# Finding the biaxial strain in the (110) plane that gives CsAu (CsCl type) a target phonon-limited electron mobility at 300 K normal to the strained plane

For CsAu (CsCl type), the phonon-limited electron mobility at 300 K normal to the strained plane should come to 151.7 cm²/(V s), within 1.0 cm²/(V s). Calculations with PBEsol in Quantum ESPRESSO determine the biaxial strain in the (110) plane needed. For the mobility, the bands were fitted to HSE06 in VASP, and the electron–phonon couplings come from a GGA in Quantum ESPRESSO. Calculations are available only at the following settings: 0, +0.8, +1.6 and +2.4 %.

At 0 %, the result is 163.0 cm²/(V s). Starting at an extreme setting gave a value above the target. The remaining candidates therefore all lie on one side, and +1.6 % is tried next. The result is 151.1 cm²/(V s). That falls within the tolerance, which ends the search. It took two runs in total.